The question addressed here is which of 12 crystals of four elements reaches an effective electron mass of 0.39 mₑ, allowing a deviation of 0.01 mₑ. Candidates were calculated singly with PBEsol+D3(BJ) in Quantum ESPRESSO. All calculations start from structures relaxed with PBEsol. For each candidate, the band gap has already been calculated. These values are collected below.

```
candidate,structure,band gap (eV)
MgCd3Se2S2,Cmm2,1.15
Li4Mg4As3P,P-43m,1.22
Mg4Te2SeS,Cm,1.79
AlGaInN3,P3m1,0.79
Mg3ZnSi2O8,P-3m1,4.03
Al2GaIn3P6,P3m1,0.81
AlGaInP3,P3m1,1.07
Mg6TeSeS4,P3m1,1.11
BeCd3Se2S2,Cmm2,1.23
AlBSbP,P3m1,0.59
ZnCd3Se2S2,Cmm2,0.79
Li4Mg4AsP3,P-43m,1.22
```

For crystals of four elements, earlier results indicate that the effective electron mass is mostly larger where the band gap is larger. The choice of candidates follows this tendency.

1. For MgCd3Se2S2, the first candidate, the calculated effective electron mass is 0.12 mₑ.
2. As the result falls short of the target, the search moves to a larger band gap. The next candidate, Mg3ZnSi2O8 (4.03 eV), yields 0.39 mₑ.

Since the value is within the tolerance, this crystal is identified as the one sought, and no further candidates need to be examined.